Setting the strain normal to the plane of Ti2CdPb (Pmmm) by biaxial strain in the (001) plane

At which biaxial strain in the (001) plane does the strain normal to the plane of Ti2CdPb (Pmmm) reach -0.5 %, within 0.1 %? PBE calculations in the unnamed code answer this. The accessible settings are limited to -1.5, -0.75, +0.75 and +1.5 %.

Starting at -1.5 %, the value is 1.2 %. It is known that a crystal that is stretched in a plane usually gets thinner across it. The value so far is too high, so the search continues with +0.75 %, which yields -0.5 %. The result lies close enough to -0.5 %, within the tolerance, and the search is complete.